The strain normal to the plane of Li3Ag3Sn2 (Pmm2) as a function of biaxial strain in the (001) plane

Calculations with PBEsol in the unnamed plane-wave code are used to find the biaxial strain in the (001) plane at which the strain normal to the plane of Li3Ag3Sn2 (Pmm2) comes to -0.89 %, to within 0.20 %. Calculations are available only at -2, -1, +1 and +2 %.

Initially, a run is made at -1 %. It returns 0.98 %.

The value obtained so far is too high. Since a crystal that is stretched in a plane usually gets thinner across it, the next setting is +2 %, which gives -1.70 %.

The last two results, joined by a straight line, point to about +1.1 %. The nearest available setting is used, at +1 %, and gives -0.88 %.

This is within the tolerance of the target, and the search ends here.